Which of 16 films that contain hafnium has a minimum direct gap of 3.51 eV, within 0.10 eV? The minimum direct gap is calculated with PBEsol in GPAW, one candidate at a time. For every candidate, the mean nearest-neighbour distance is already available from previous calculations and is listed below.

| candidate | crystal structure | film | mean nearest-neighbour distance (Å) |
|---|---|---|---|
| HfSO(001) | P2_13 | 11.3 Å | 2.1671 |
| RbHfAgTe3(010) | P2_1/m | 8.3 Å | 2.8564 |
| HfSiO4(10-10) | P6_3mc | 5.1 Å | 1.7019 |
| HfSnS4(110) | Imma | 7.7 Å | 2.4413 |
| HfTiSe4(110) | I4_1/amd | 9.3 Å | 2.4324 |
| HfO2(001) | Pbca | 10.1 Å | 2.0461 |
| HfC(110) | zinc blende | 7.1 Å | 2.1018 |
| HfSnO4(100) | Cmmm | 10.2 Å | 2.0201 |
| HfGeO4(100) | Cmmm | 13.0 Å | 1.9125 |
| HfTiO4(110) | I4_1md | 7.1 Å | 1.9108 |
| ZrHfS4(010) | P2_1/m | 7.5 Å | 2.4288 |
| HfSiC2(11-20) | R3m | 6.6 Å | 1.9191 |
| ZrHfO4(010) | Pc | 10.1 Å | 2.0518 |
| Hf3Si2O10(001) | – | 8 Å, Si at the surface | 1.8244 |
| Rb2CaHfSe4(010) | C2/m | 4.0 Å | 2.8060 |
| BaHfTe3(100) | Pnma | 16.1 Å | 2.9012 |

The mean nearest-neighbour distance serves as a guide here, since earlier results for films that contain hafnium show that a larger mean nearest-neighbour distance mostly comes with a smaller minimum direct gap.

Rb2CaHfSe4(010) comes first and gives 2.48 eV. Since that is too low, HfSnS4(110), with a smaller mean nearest-neighbour distance of 2.4413 Å, is next. Result: 0.91 eV. Against the rule of thumb, the value for HfSnS4(110) is further from the target. The mean nearest-neighbour distance is clearly not the whole story. Since that is too low, Hf3Si2O10(001), with a smaller mean nearest-neighbour distance of 1.8244 Å, is next. Result: 3.42 eV. It meets the target 3.51 eV, and the search ends with this crystal.